**Screening crystals of space group I4/mcm for a given effective electron mass**

The search looks among 10 crystals of space group I4/mcm for one with an effective electron mass of 0.324 mₑ, within 0.009 mₑ. Each candidate is calculated in turn with r2SCAN in VASP.

The minimum direct gap of every candidate is known from earlier calculations. It is listed in the following table.

```
candidate  minimum direct gap (eV)
HgPbSe2                      0.385
MgPbSe2                      0.345
KClF4                        4.047
KInTe2                       1.565
TlPbBr3                      2.350
Cs3MgBr5                     4.590
NaInTe2                      1.155
YTlTe2                       1.462
SrPbO3                       0.382
AlGaTe2                      0.584
```

Earlier results for crystals of space group I4/mcm show that those with a larger minimum direct gap mostly have a larger effective electron mass. This trend guided the choice of candidates.

The first calculation, for MgPbSe2, gives 0.232 mₑ.

The value is too low. The search moves to a larger minimum direct gap. HgPbSe2, with 0.385 eV, gives 0.238 mₑ.

This falls short of the target. AlGaTe2 is chosen next, since its minimum direct gap of 0.584 eV is larger. The result is 0.469 mₑ.

Of the values computed in three runs, the one for HgPbSe2 (0.238 mₑ) came closest. By those results and the search rule, the wanted crystal should have a minimum direct gap between 0.385 eV and 0.584 eV. No untried candidate falls there, so the search ends without a result.